The question here is at which pressure the mean nearest-neighbour distance of Ta2Al3C4 (P6_3/mmc) reaches 2.0448 Å, within 0.0010 Å, and we answer it with r2SCAN calculations in VASP. Now, runs can be done at 0, 2.5, 5, 7.5 and 10 GPa, but not at any other setting.

The first run is at 0 GPa, and it comes out at 2.0512 Å. What we have so far is too high. Physics helps here: pressure usually brings the atoms closer together. Following that, the next setting is 2.5 GPa, and it gives 2.0450 Å. That is within the tolerance of the target, so the search stops here.